This section looks for an ionisation energy of 5.49 eV, to within 0.20 eV, among 16 films with (100) faces. The ionisation energy of each candidate is computed separately with r2SCAN in GPAW 26.7.0. Values of the band gap for all candidates were available from earlier calculations and are collected below.

```
candidate,crystal structure,film,band gap (eV)
CsCSN(100),Pnma,12.3 Å,4.86
NaBF4(100),Cmcm,3.4 Å,8.69
Sr4CoCuN4(100),C2/m,6.2 Å,0.21
Li2InSbSe4(100),I-4m2,11.1 Å,0.19
HfGeO4(100),Cmmm,12.9 Å,1.72
TlS(100),I4/mcm,11.5 Å,1.32
Al2PN(100),P-4m2,16.0 Å,1.04
RbO(100),Immm,12.5 Å,1.48
Si3GeSn2(100),Imm2,"8.2 Å, H-capped",0.84
SiGe5(100),I-4m2,"6.0 Å, H-capped",1.72
Cd2SeS(100),P4/nmm,8.0 Å,1.10
AlGa2Sb2As(100),Imm2,6.4 Å,0.21
ZrSe2(100),Pca2_1,10.0 Å,1.11
ZrHfS4(100),I-4m2,5.1 Å,1.62
AlIn2As3(100),I-4m2,4.2 Å,1.89
Na3BiO4(100),I-42m,13.1 Å,1.22
```

For films with (100) faces, earlier results indicate that the ionisation energy is mostly higher where the band gap is larger. The choice of candidates follows this.

For the first candidate, ZrSe2(100), the ionisation energy comes out as 4.35 eV. The result falls short of the target. The next candidate therefore has a larger band gap: AlIn2As3(100) (1.89 eV), which gives 5.41 eV. With a result inside the tolerance, this is the crystal sought, found after two runs.